To identify which of 9 films that contain oxygen has a surface energy of 0.992 J/m² within 0.020 J/m², we compute the surface energy of individual candidates sequentially with SevenNet-l3i5 in SevenNet 0.13.0. Earlier calculations provide the mean nearest-neighbour distance for every candidate, as summarised in the following table.

| candidate | crystal structure | film | mean nearest-neighbour distance (Å) |
|---|---|---|---|
| LaCuO2(11-20) | R-3m | 5.7 Å | 1.932 |
| Mg3SeO2(11-20) | P-3m1 | 8.3 Å | 2.170 |
| Ga2O3(001) | C2/m | 16.9 Å | 1.872 |
| Sc6In2O(111) | Fm-3m | 15.4 Å | 2.427 |
| LiGaO2(001) | P4_12_12 | 8.0 Å | 1.849 |
| AlGaAg2O4(11-20) | P-3m1 | 4.5 Å | 1.910 |
| SrTiO3(100) | I4/mcm | 11.0 Å | 2.003 |
| InBiO3(100) | Pnma | 9.1 Å | 2.164 |
| RbO(100) | Immm | 10.4 Å | 2.155 |

Within films that contain oxygen, a larger mean nearest-neighbour distance has mostly been found together with a lower surface energy in previous results, and this observation informs which candidate is examined next.

We begin with SrTiO3(100), for which the surface energy comes out as 0.902 J/m². This result is too low, so a crystal with a smaller mean nearest-neighbour distance is chosen next: LaCuO2(11-20), with a mean nearest-neighbour distance of 1.932 Å. It gives 0.771 J/m². For LaCuO2(11-20), the value departed from the target against expectation, so the mean nearest-neighbour distance alone does not determine the outcome. The search proceeds nonetheless. With the result too low, LiGaO2(001) is selected for its smaller mean nearest-neighbour distance (1.849 Å). Its calculated value is 1.284 J/m². The linear estimate based on the preceding two results gives a mean nearest-neighbour distance of roughly 1.896 Å. We therefore calculate AlGaAg2O4(11-20) (1.910 Å), the closest remaining candidate, and obtain 0.985 J/m². Accordingly, this is the crystal in question, and the search ends here.